Which of these 12 crystals with the cubic perovskite structure has a band gap of 1.97 eV? We accept anything within 0.30 eV and check candidates one by one with r2SCAN+D3(BJ) calculations in GPAW 26.7.0.

From earlier calculations, we already know the volume per atom of each candidate:

```
candidate  volume per atom (Å³)
CsPbI3                    49.70
CsPbBr3                   40.96
RbGeI3                    40.79
CsGeI3                    41.48
KGeI3                     40.36
KMgF3                     12.46
CsPbCl3                   35.70
RbMgF3                    13.25
CsCaBr3                   36.55
RbCdF3                    17.05
LaAlO3                    10.82
CsMgF3                    14.64
```

For crystals with the cubic perovskite structure, earlier results suggest that a larger volume per atom mostly goes with a smaller band gap. That tells us which candidate to try. Our first choice is CsPbI3, and we get 1.58 eV. As the result falls short of the target, CsGeI3, with a smaller volume per atom of 41.48 Å³, is calculated next and gives 0.54 eV. That went the wrong way: CsGeI3 took us away from the target. The volume per atom is only a rough guide. With the value below the target, CsPbCl3 is tried next for its smaller volume per atom of 35.70 Å³. The result is 2.30 eV. The linear estimate from the last two results is a volume per atom of about 36.78 Å³. We take CsCaBr3 (36.55 Å³), the closest one left, and get 5.26 eV. CsCaBr3 doesn't follow the rule of thumb, since its result lies further from the target. So there is more to it than the volume per atom. Since the result is too high, the next candidate should have a larger volume per atom. We take CsPbBr3 (40.96 Å³) and get 1.90 eV. This is the crystal we were looking for, so the search ends here.